At what share of Sn replaced by Ge is the volume per atom of SnC (wurtzite) equal to 11.5 Å³, within 0.2 Å³? We settle this with LDA calculations in CP2K 2026.2. Calculations can be done at 0, 16.7, 50, 83.3 and 100 % and at no other settings.

At 16.7 %, the first result is 14.5 Å³. Too high so far. A second run at 0 %, to learn the direction, gives 15.2 Å³.

Going by a straight line through the two latest runs, the target sits at about 88 %. We run at 83.3 % and obtain 12.0 Å³. From a linear estimate, the target should lie near 96 %. The closest setting available is 100 %, giving 11.4 Å³. That meets the target, so we stop after four runs.

The table below lists all the runs described above, in the order they were made.

```
share replaced (%)	volume per atom (Å³)
16.7	14.5
0	15.2
83.3	12.0
100	11.4
```